This search looks for the biaxial strain in the (0001) plane that gives V3Mn3Sn2 (P-6m2) a mean nearest-neighbour distance of 2.521 Å ± 0.002 Å. The runs are made with PET-OMat-S in UPET 0.3.1. Runs are possible only at -0.8, 0, +0.8 and +1.6 %.

The first run, at 0 %, gives 2.530 Å.

So far the value is too high. It is known that stretching a crystal usually moves its atoms apart. This points to -0.8 % as the next setting. The result is 2.520 Å.

This matches the target of 2.521 Å within the tolerance. The search stops here.